The task is to find, among 12 crystals that contain aluminium, one whose formation energy equals -0.559 eV/atom within 0.100 eV/atom. Each candidate is calculated in turn with CP2K at the PBE level. For each candidate, the volume per atom from earlier calculations is given in the table below.

| candidate | structure | volume per atom (Å³) |
|---|---|---|
| ZnAl4CdO8 | F-43m | 10.366 |
| Al2RhIr | P4/mmm | 13.642 |
| Al4CdCo | Pmma | 16.628 |
| TaAl | CsCl type | 16.734 |
| LaAl2B | P6_222 | 18.902 |
| AlGaSe3 | C2/m | 23.775 |
| LuAlGa2S6 | R3 | 19.875 |
| AlGa2InSe6 | R3 | 23.247 |
| YAl2GaO6 | R32 | 10.011 |
| Ti2AlC | P6_3/mmc | 13.969 |
| Al3Ir | P-6m2 | 15.461 |
| AlTlSb2 | P-4m2 | 34.620 |

For crystals that contain aluminium, a higher formation energy has mostly been found together with a larger volume per atom in earlier results, and candidates are chosen on this basis. The search is begun with ZnAl4CdO8, for which -2.479 eV/atom is obtained. As the value lies below the target, AlGaSe3 is selected, having a larger volume per atom of 23.775 Å³. It gives -0.582 eV/atom. The search is ended here, since this crystal is the one sought. It was found after two runs.